Which of the crystals of space group Pmmn has the mean nearest-neighbour distance we need

I went looking among 10 crystals of space group Pmmn for one with a mean nearest-neighbour distance of 2.1738 Å (tolerance 0.0200 Å), running UPET with PET-MAD-S 1.6 on one candidate after another. These are the candidates, each with its known mean atomic mass:

```
candidate,mean atomic mass (u)
HfTiN2,63.59
YScN2,40.47
InAu3,176.43
ScInN2,46.95
Cu3Sn,77.34
MgCu2O3,33.23
CaCdF4,38.08
MgPbS2,73.91
ZrHfN2,74.43
Cu2AgSn,88.42
```

I chose with one rule in mind: for crystals of space group Pmmn, earlier results show the mean atomic mass and the mean nearest-neighbour distance mostly rise together, so a higher mean atomic mass points to a larger mean nearest-neighbour distance.

1. First up was MgCu2O3, at 1.9250 Å.
2. Too low. Next I took HfTiN2, whose mean atomic mass is higher (63.59 u), and got 2.1779 Å.

So this is the crystal I was looking for, and I stopped after two runs.